At what biaxial strain in the (10-10) plane does SrAuAs (P6_3/mmc) have a density of 7.864 g/cm³, within 0.030 g/cm³? r2SCAN runs in the unnamed plane-wave code are used to find out. The available settings are -3, -1.5, 0, +1.5 and +3 %, and nothing in between can be run.

Run one: 0 %, giving 8.030 g/cm³. So far the result is too high, and stretching a crystal usually lowers its density. That points to +3 %, which gives 7.700 g/cm³.

Drawing a straight line through the last two results puts the target at about +1.5 %. The run at +1.5 %, the nearest setting, gives 7.861 g/cm³. This lies within the tolerance. Done in three runs.

Below, each run from the text above appears in sequence.

| strain (%) | density (g/cm³) |
|---|---|
| 0 | 8.030 |
| 3 | 7.700 |
| 1.5 | 7.861 |